Runs with r2SCAN in VASP 6.6.1 are used to find the pressure that brings the band gap of NaMgHBr2 (Pmmm) to 4.59 eV, within 0.01 eV. The crystal structures come from an earlier relaxation with PBEsol. Calculations are available only at 0, 0.5, 1, 1.5 and 2 GPa.

The first result, at 0.5 GPa, is 4.47 eV.

The value is too low. With one run the direction is unknown, so a second is made at 0 GPa, giving 4.43 eV.

A linear estimate from the last two runs puts the target near 2.00 GPa. The closest available setting is 2 GPa, which gives 4.59 eV.

That lies close enough to the target of 4.59 eV, and the search stops here.